The question addressed here is which biaxial strain in the (001) plane gives MgSn5O6 (P4mm) a band gap of 0.69 eV, to within 0.02 eV. Runs are carried out with PBE+D3(BJ) in VASP 6.6.1. Only the settings -0.8, 0, +0.8 and +1.6 % are available for these runs.

Run one is made at 0 % and gives 0.47 eV. Too low so far. A second run, needed to establish the direction, is made at -0.8 % and returns 0.35 eV. On a linear estimate from the two most recent runs, the target lies near +1.47 %. A run at +1.6 %, the nearest available setting, gives 0.69 eV. This is within tolerance of the target, so the search ends here.